## Screening crystals that contain manganese by transverse speed of sound

Which of these 11 crystals that contain manganese has a transverse speed of sound of 3.46 km/s, within 0.03 km/s? I calculate the transverse speed of sound one candidate at a time, with LDA in the unnamed plane-wave code. Each candidate's mean nearest-neighbour distance, taken from earlier calculations, is shown below.

```
candidate          mean nearest-neighbour distance (Å)
MnZnS2 (P4/mmm)                                 2.4447
Mn2FeNi (P4/mmm)                                2.3897
Mn3ZnS4 (Pm-3m)                                 2.4349
Mn4Co3Ni (P4/mmm)                               2.4126
MnCoRhGe (F-43m)                                2.5079
MnCo2Sb (Heusler)                               2.5346
MnGaNiRh (Pmmm)                                 2.5178
Mn4Co3Pt (P4/mmm)                               2.4402
MnZn3S4 (Pm-3m)                                 2.4780
Mn4FeCo3 (P4/mmm)                               2.3909
MnAlNiRh (Pmmm)                                 2.5034
```

For crystals that contain manganese, I know from earlier results that the transverse speed of sound is mostly lower when the mean nearest-neighbour distance is larger. I pick candidates accordingly.

The first calculation, for MnGaNiRh, gives 2.90 km/s. Below target. The next choice is MnZn3S4, with a smaller mean nearest-neighbour distance of 2.4780 Å, giving 3.18 km/s. The last two results, joined by a straight line, point to a mean nearest-neighbour distance of about 2.4382 Å. I pick Mn4Co3Pt, at 2.4402 Å, and get 2.83 km/s. The result for Mn4Co3Pt moved away from the target, against the rule of thumb. So the mean nearest-neighbour distance is not all that counts. I continue. Since the last result is too low, the next candidate has a smaller mean nearest-neighbour distance: Mn2FeNi, at 2.3897 Å, giving 4.39 km/s. A straight line through the last two results puts the target at a mean nearest-neighbour distance of about 2.4198 Å. Of those left, Mn4Co3Ni comes nearest, at 2.4126 Å. It gives 3.46 km/s. So this is the one, and I stop here.